# Tuning the volume per atom of NiPtIr2Si4 (Pm) by biaxial strain in the (100) plane

At which biaxial strain in the (100) plane does the volume per atom of NiPtIr2Si4 (Pm) reach 13.41 Å³, within 0.02 Å³? Calculations with PBEsol in CP2K answer this. Runs are possible only at the following settings: -3, -2, -1 and 0 %.

Starting at 0 % gives 13.90 Å³. The current value is too high. It is known that stretching a crystal usually gives it more volume. The next setting is therefore -1 %, giving 13.73 Å³. By a straight line through the last two runs, the target lies near -2.9 %. At -3 %, the nearest available setting, the result is 13.41 Å³. That is close enough to the target, so the search stops here.

All runs described above are listed below in the order in which they were made.

| strain (%) | volume per atom (Å³) |
|---|---|
| 0 | 13.90 |
| -1 | 13.73 |
| -3 | 13.41 |